### Screening of crystals of space group Imm2 that contain tungsten for a target Young's modulus

Using SevenNet and SevenNet-0, the Young's modulus of 12 crystals of space group Imm2 that contain tungsten is calculated one candidate at a time until a value of 90.99 GPa within 8.00 GPa is found.

The table below lists the formation energy of each candidate, taken from earlier calculations.

| candidate | formation energy (eV/atom) |
|---|---|
| ZrHfCr2W2 | -0.210 |
| W2MoN3 | -0.287 |
| ZrHfNb2W2 | -0.067 |
| TaW3Si7Ge | -0.363 |
| Ti4WCN4 | -1.300 |
| VW3Si7Ge | -0.370 |
| PtW3Si5 | -0.432 |
| VWN2 | -0.654 |
| VW3Si5 | -0.395 |
| NbW3Si7Ge | -0.379 |
| ZrHfRe2W2 | -0.319 |
| ZrHfW2Mo2 | -0.270 |

Earlier results for crystals of space group Imm2 that contain tungsten show that those with a higher formation energy mostly have a lower Young's modulus. For crystals of space group Imm2 that contain tungsten, this is used to guide the choice.

The first candidate is VW3Si7Ge, with a calculated Young's modulus of 169.06 GPa. As the last value lies above the target, ZrHfNb2W2, with a higher formation energy of -0.067 eV/atom, follows. It yields 86.38 GPa. This result is close enough to 90.99 GPa, and the crystal is taken as the one sought. In total, two runs were made.